The question in this section is which of 10 crystals of space group R32 that contain oxygen has a minimum direct gap of 4.139 eV, to within 0.090 eV. The minimum direct gap was calculated one candidate at a time with SCAN in VASP. The geometries come from an earlier relaxation with r2SCAN.

The mean atomic mass of each candidate is already known and is listed in the table below.

| candidate | mean atomic mass (u) |
|---|---|
| KBe2BH2O3 | 13 |
| MgZrAl2O6 | 27 |
| LuYSc2O6 | 45 |
| YSc2AlO6 | 30 |
| KBe2BO3F2 | 17 |
| SrAl2B2O7 | 23 |
| MgHfAl2O6 | 35 |
| MgAl2SnO6 | 29 |
| KBe2BCl2O3 | 21 |
| KBe2BBr2O3 | 31 |

The choice of candidates was guided by earlier results for crystals of space group R32 that contain oxygen, in which a higher mean atomic mass is mostly accompanied by a smaller minimum direct gap.

The first candidate is SrAl2B2O7, and its minimum direct gap comes out as 5.198 eV.

Since the result is too high, I moved to YSc2AlO6, whose mean atomic mass is higher at 30 u, and this gives 4.093 eV.

This is close enough to 4.139 eV to meet the tolerance, so this crystal is the one that was wanted.